The aim was to find, among 8 crystals of space group R3m that contain tin, a crystal whose elastic constant C33 is 88.5 GPa to within 6.0 GPa. Each candidate was calculated separately using MACE-MPA-0 in MACE 0.3.16. The mean nearest-neighbour distance of each candidate is known from earlier calculations and is listed below.

```
candidate	mean nearest-neighbour distance (Å)
Li4ZnAg2Sn	2.753
ZrRuSn2O6	2.088
Ti2NiPtSn2	2.585
Sn2Pb3Se4S	3.035
Li2Ga2CdSn	2.732
Zr2NiPtSn2	2.665
SiSn2Pb	2.682
Hf2NiPtSn2	2.648
```

Earlier results for crystals of space group R3m that contain tin show that those with a larger mean nearest-neighbour distance mostly have a lower elastic constant C33, and this is used to guide the choice of candidates. The calculation for ZrRuSn2O6, the first candidate, gives 163.3 GPa. That is too high, so the next candidate should have a larger mean nearest-neighbour distance: Hf2NiPtSn2, at 2.648 Å. It gave 222.6 GPa. For Hf2NiPtSn2, the outcome departed from the target instead of approaching it, indicating that the mean nearest-neighbour distance is only a rough guide. Since the result is above the target, I chose a crystal with a larger mean nearest-neighbour distance, namely Sn2Pb3Se4S (3.035 Å), which gave 61.0 GPa. Too low, so Li4ZnAg2Sn was next, as its mean nearest-neighbour distance of 2.753 Å is smaller. The result was 90.8 GPa. That matches the target of 88.5 GPa, so this crystal is the one looked for.